This section searches 13 films with (110) faces that contain oxygen for one with a minimum direct gap of 2.116 eV to within 0.100 eV, calculating the minimum direct gap of each candidate in turn with PBEsol in the unnamed plane-wave code.

Earlier calculations give the following values of the mean nearest-neighbour distance for the candidates.

```json
[
  {"candidate": "SnSiO4(110)", "crystal structure": "C222_1", "film": "15.3 Å", "mean nearest-neighbour distance (Å)": 1.689},
  {"candidate": "Th5Si5S4O16(110)", "crystal structure": "–", "film": "13 Å, S at the surface", "mean nearest-neighbour distance (Å)": 1.829},
  {"candidate": "Ti3Pb2O8(110)", "crystal structure": "C2/m", "film": "5.3 Å", "mean nearest-neighbour distance (Å)": 1.917},
  {"candidate": "WSiO4(110)", "crystal structure": "I4_1md", "film": "8.7 Å", "mean nearest-neighbour distance (Å)": 1.738},
  {"candidate": "SiGeO4(110)", "crystal structure": "C222_1", "film": "5.0 Å", "mean nearest-neighbour distance (Å)": 1.660},
  {"candidate": "GaPO4(110)", "crystal structure": "C222_1", "film": "5.0 Å", "mean nearest-neighbour distance (Å)": 1.596},
  {"candidate": "ZnMoO4(110)", "crystal structure": "P2/c", "film": "7.2 Å", "mean nearest-neighbour distance (Å)": 1.805},
  {"candidate": "ThSiO4(110)", "crystal structure": "I4_1/amd", "film": "5.0 Å", "mean nearest-neighbour distance (Å)": 1.757},
  {"candidate": "Y2Si2O7(110)", "crystal structure": "C2/m", "film": "5.4 Å", "mean nearest-neighbour distance (Å)": 1.734},
  {"candidate": "YTaO4(110)", "crystal structure": "C2/c", "film": "14.2 Å", "mean nearest-neighbour distance (Å)": 1.958},
  {"candidate": "MgO(110)", "crystal structure": "rock salt", "film": "22.3 Å", "mean nearest-neighbour distance (Å)": 2.078},
  {"candidate": "LaSO(110)", "crystal structure": "Cmce", "film": "13.4 Å", "mean nearest-neighbour distance (Å)": 2.225},
  {"candidate": "SnPbO3(110)", "crystal structure": "Cmcm", "film": "6.2 Å", "mean nearest-neighbour distance (Å)": 2.074}
]
```

Among films with (110) faces that contain oxygen, a larger mean nearest-neighbour distance mostly goes with a smaller minimum direct gap, according to earlier results. The choice of the next candidate follows this trend.

Starting with Ti3Pb2O8(110) gives 2.735 eV. The value is above the target. The next candidate, YTaO4(110), has a larger mean nearest-neighbour distance (1.958 Å) and gives 3.912 eV. With YTaO4(110) the result moved away from the target. The dependence on mean nearest-neighbour distance is only approximate, and further candidates are tried. Since the result exceeds the target, the search turns to LaSO(110), whose mean nearest-neighbour distance is larger, at 2.225 Å. Its result is 1.761 eV. Since the result falls short of the target, the search turns to MgO(110), whose mean nearest-neighbour distance is smaller, at 2.078 Å. Its result is 2.205 eV. This is within the tolerance of the target, so this crystal is the one sought.